The aim here is to find the shear strain between [001] and [110] for which Si (diamond) has a band gap of 0.694 eV, to within 0.020 eV. Calculations were carried out with VASP at the r2SCAN level. Runs are available at 0, +1.5, +3 and +4.5 % and at no other settings.

Starting at +3 %, we obtain 0.598 eV.

As the result lies below the target and one point alone does not show which way to proceed, we tried +1.5 % next, obtaining 0.700 eV.

This meets the target within the tolerance, and the search is therefore complete.